Which of 10 crystals of three elements has a band gap of 5.49 eV, within 0.10 eV, is settled here by calculating the candidates one after another with PBE0@PBE in GPAW 26.7.0. Prior to the calculations reported here, each structure was relaxed with PBEsol.

The mean atomic mass is already known for every candidate and is listed below.

```
candidate              mean atomic mass (u)
AgAuI2 (R3m)                          139.7
Ba3B2As4 (P2_12_12_1)                  81.5
AlB2N3 (I-4m2)                         15.1
Na2SiO3 (Cmc2_1)                       20.3
Ge2CN4 (Aea2)                          30.5
AlGa2Sb3 (Cm)                          88.6
KLaSe2 (R-3m)                          84.0
ZrHfS4 (P-4m2)                         66.3
Al5GaP6 (Pm)                           32.5
Zn6SeS5 (P-4m2)                        52.6
```

For crystals of three elements, earlier results indicate that a higher mean atomic mass usually comes with a smaller band gap. The search uses this as a guide. The first candidate is Na2SiO3, with a band gap of 6.45 eV. With the value too high, Al5GaP6 follows, having a higher mean atomic mass of 32.5 u. It gives 2.90 eV. Linear estimation from the last two results gives a mean atomic mass of about 23.6 u. Of the remaining crystals, Ge2CN4, at 30.5 u, lies nearest, and it yields 5.54 eV. Since the result is close enough to the target of 5.49 eV, this is the crystal sought, found after three runs.